Identifying a crystal with a prescribed formation energy among crystals that contain rhenium

The goal was to identify which of 15 crystals that contain rhenium has a formation energy of -1.11 eV/atom to within 0.05 eV/atom. For this purpose, the formation energy was calculated with rev-vdW-DF2 in VASP, one candidate after another.

The following table gives, for each candidate, the mean nearest-neighbour distance known from earlier calculations.

\begin{tabular}{lrr}
\hline
candidate & structure & mean nearest-neighbour distance (Å) \\
\hline
Nb2ReMoS8 & Pmm2 & 2.4320 \\
TaReSe4 & P2/m & 2.5596 \\
Re4TeSe4S3 & Pm & 2.4613 \\
TiReSe2S2 & P-6m2 & 2.4789 \\
ReWO6 & Pmma & 1.8209 \\
Re2W2Te5S3 & Pm & 2.5821 \\
VReSe4 & P-6m2 & 2.5077 \\
Re3Ge & Pm-3n & 2.5326 \\
ReMo3Te3S5 & Pm & 2.4891 \\
TiReMo2Te8 & P-6m2 & 2.7364 \\
ReMoTeSeS2 & P3m1 & 2.4859 \\
ReSnTe4 & P3m1 & 2.8402 \\
Re2Cl5O4 & P1 & 1.9723 \\
TiReTe2S2 & P3m1 & 2.5281 \\
PdReSe2S2 & P3m1 & 2.4426 \\
\hline
\end{tabular}

The choice of candidates was guided by earlier results for crystals that contain rhenium, in which a larger mean nearest-neighbour distance mostly goes together with a higher formation energy.

We began with TaReSe4, for which the calculation yields -0.45 eV/atom. This is above the target, so we turned to a crystal with a smaller mean nearest-neighbour distance, namely Nb2ReMoS8 (2.4320 Å), which gives -0.98 eV/atom. As the value lies above the target, the search continued with Re2Cl5O4, which has a smaller mean nearest-neighbour distance of 1.9723 Å and gives -1.14 eV/atom. Its value matches the target of -1.11 eV/atom within the tolerance, so this is the crystal that was sought.